The share of As replaced by P that gives AlInSbAs (R3m) a chosen lattice parameter c

For AlInSbAs (R3m), the aim is to locate the share of As replaced by P at which the lattice parameter c equals 20.9975 Å within 0.0200 Å. The runs below were done with PBE in VASP. Calculations for this entry are available only at 0, 25, 50, 75 and 100 %.

Starting at 50 %, the calculation gives 21.2123 Å. The result is above what is sought. To learn which way the setting should change, a second calculation is done at 0 %, which gives 21.4315 Å. A linear estimate from the last two results puts the target near 99 %, so the next run is at 100 %, the closest setting available, and gives 21.0039 Å. This result lies within the tolerance, and the search ends.

The table that follows lists each of these runs in turn, in the order they were made.

```
share replaced (%)    c (Å)
50                  21.2123
0                   21.4315
100                 21.0039
```